## Crystals with the zinc-blende structure screened for a target lattice parameter a

The task is to find a crystal among 15 crystals with the zinc-blende structure whose lattice parameter a is 5.62 Å. A deviation of 0.08 Å is allowed. We calculate one candidate after another with r2SCAN in the unnamed plane-wave code. The mean atomic mass is already known for each candidate. The table lists it.

| candidate | mean atomic mass (u) |
|---|---|
| HgS | 116.3 |
| BP | 20.9 |
| InN | 64.4 |
| YP | 59.9 |
| ZnSe | 72.2 |
| SiC | 20.0 |
| HgTe | 164.1 |
| CdS | 72.2 |
| InSb | 118.3 |
| SrO | 51.8 |
| BAs | 42.9 |
| PbTe | 167.4 |
| InAs | 94.9 |
| InP | 72.9 |
| GaP | 50.3 |

Earlier results for crystals with the zinc-blende structure show a trend. Those with a higher mean atomic mass mostly have a larger lattice parameter a. We use this to choose the next candidate.

The first calculation is for CdS. It gives 5.88 Å. Too high. We move to a lower mean atomic mass and choose YP (59.9 u). The result is 6.29 Å. The value for YP is further from the target than before. The mean atomic mass alone does not decide the outcome. We keep searching. We are above the target. Next is BP, with a lower mean atomic mass of 20.9 u. Its result is 4.54 Å. The last two results give a linear estimate. The target should lie at a mean atomic mass of about 45.0 u. Among those left, BAs is closest at 42.9 u. It yields 4.78 Å. The last result is too low. We therefore try SrO, whose mean atomic mass of 51.8 u is higher. This gives 5.58 Å. The tolerance is met. We have found the crystal we were looking for.